Target: a volume per atom of 22.950 Å³ for AlAs (zinc blende), with a tolerance of 0.008 Å³. The setting to vary is the strain along [001] under uniaxial stress, and the calculations use r2SCAN in VASP. We can only run the calculations at -1, -0.5, 0, +0.5 and +1 %.

The first run, at 0 %, gives 22.863 Å³. The value so far is too low. Since stretching a crystal usually gives it more volume, we move to +0.5 %, which gives 22.904 Å³. The linear estimate from the last two runs puts the target near +1.06 %. We run at +1 %, the closest setting available, and get 22.945 Å³. This meets the target of 22.950 Å³ within the tolerance. The search is complete.

Below is the full list of runs, kept in the order in which they were done.

| strain (%) | volume per atom (Å³) |
|---|---|
| 0 | 22.863 |
| 0.5 | 22.904 |
| 1 | 22.945 |